I look among 10 crystals that contain mercury for one with a formation energy of -0.2611 eV/atom, to within 0.0100 eV/atom. Each candidate is calculated in turn with PBEsol in the unnamed plane-wave code. Known mean atomic mass of each candidate:

| candidate | structure | mean atomic mass (u) |
|---|---|---|
| Ag2HgSnTe3S | Cc | 118.7 |
| Hg6Te3SeS2 | P31m | 144.1 |
| In2HgTe4 | I-42m | 134.4 |
| ZnHgSeS | P3m1 | 94.3 |
| Ag2HgGeSe2S2 | Fmm2 | 88.9 |
| MgHgBi | half-Heusler | 144.6 |
| HgPb2F6 | I4/mmm | 81.0 |
| Hg3PbTe4 | P-43m | 164.9 |
| Hg6SeS5 | P3m1 | 120.2 |
| ScZrAg5Hg | Amm2 | 109.5 |

Among crystals that contain mercury, a higher mean atomic mass has mostly gone with a higher formation energy in earlier results, so I let the mean atomic mass guide my choice.

Run 1 is MgHgBi, giving -0.0381 eV/atom. Above target, so I go to Hg6Te3SeS2, with a lower mean atomic mass of 144.1 u, and get -0.1375 eV/atom. Too high, so next a crystal with a lower mean atomic mass: In2HgTe4, at 134.4 u. It gives -0.2589 eV/atom. This is the crystal sought. Search finished after three runs.